For ZrTi6N7 (R-3m), the lattice parameter a should reach 3.0051 Å, within 0.0030 Å. The pressure needed is found with PET-OMAD-S in UPET. The choice is limited to 0, 5, 10 and 20 GPa, since runs are possible only there.

The search starts at 10 GPa, which gives 2.9712 Å. So far the result is too low, and pressure usually shortens the lattice parameters. The search therefore continues with 5 GPa, giving 2.9874 Å. A linear estimate from the last two runs puts the target near -0.5 GPa. The closest available setting is 0 GPa, which gives 3.0048 Å. The search therefore ends, since the result is within the tolerance.

The complete set of runs, in chronological order, is given in the table.

```
pressure (GPa)   a (Å)
10              2.9712
5               2.9874
0               3.0048
```